# Identification of a crystal with a target shear modulus among crystals of four elements

Calculations with SevenNet-l3i5 in SevenNet are used to search 14 crystals of four elements for one with a shear modulus of 141 GPa, within 5 GPa. Only one candidate is calculated at a time.

The mean nearest-neighbour distance of each candidate is known from earlier calculations and is listed in the table below.

```
candidate             mean nearest-neighbour distance (Å)
VFeNi3Pd3 (P-4m2)                                    2.59
CdHgTeS (P3m1)                                       2.65
Hf3Nb3Al6C10 (P-3m1)                                 2.11
Si2GeSnO8 (P2/m)                                     1.83
SrAl2GaAs (P3m1)                                     2.72
TiVCN (P4/mmm)                                       2.09
NaLiTi4O8 (F-43m)                                    2.03
AlFe3Ni3Sb (Amm2)                                    2.50
Sr3LiNbO6 (R-3c)                                     2.18
BaSrTa2O6 (P4/mmm)                                   2.21
La2LuAlO6 (R-3)                                      2.06
Mg3CdNi2Te6 (Pm)                                     2.65
Mn2Cu2AsP (P4mm)                                     2.35
TiTa3NbC5 (R3m)                                      2.22
```

For crystals of four elements, earlier results indicate that the shear modulus is mostly lower where the mean nearest-neighbour distance is larger. This trend is used in choosing the next candidate. The search is begun with NaLiTi4O8, for which 45 GPa is obtained. The value lies below the target. A candidate with a smaller mean nearest-neighbour distance is therefore needed, and Si2GeSnO8, with 1.83 Å, is calculated, giving 140 GPa. Since the target of 141 GPa is met within the tolerance, this crystal is taken as the answer.